Out of 12 crystals that contain phosphorus, the aim was to find one with a bulk modulus of 71.0 GPa, allowing 3.0 GPa. Candidates were calculated one after another with PET-OMAD-S in UPET 0.3.1.

The table below lists the mean nearest-neighbour distance of each candidate, taken from earlier calculations.

```
candidate    structure  mean nearest-neighbour distance (Å)
In2PN              R3m                                 2.27
Cu5PdAs2P2        Fmm2                                 2.31
Na3PSe3          P2_13                                 2.58
Mg2Be4PN3           Cm                                 1.86
SrFe2P2         I4/mmm                                 2.37
AlGaIn4P6           P1                                 2.44
GaIn4Sb2P3          Cm                                 2.54
Cd3Cu3P4         P-43m                                 2.43
AlB3P4           P-43m                                 2.05
Ga3In2As4P         R3m                                 2.46
GaInB6P4N4          Cm                                 1.69
GaIn3Sb2AsP       Pmm2                                 2.57
```

The choice was guided by earlier results for crystals that contain phosphorus: among them, a larger mean nearest-neighbour distance mostly came with a lower bulk modulus.

The first candidate was Cd3Cu3P4, whose bulk modulus came out as 85.3 GPa.

Since the last result was too high, a candidate with a larger mean nearest-neighbour distance was taken. For GaIn4Sb2P3 (2.54 Å), 54.3 GPa was obtained.

From the last two results, a linear estimate gave a mean nearest-neighbour distance of about 2.48 Å. Of those not yet calculated, Ga3In2As4P was nearest at 2.46 Å. It gave 60.7 GPa.

Since the value was below the target, the search moved to a smaller mean nearest-neighbour distance with AlGaIn4P6, at 2.44 Å, which gave 69.6 GPa.

This crystal met the target within the tolerance, and the search ended after four runs.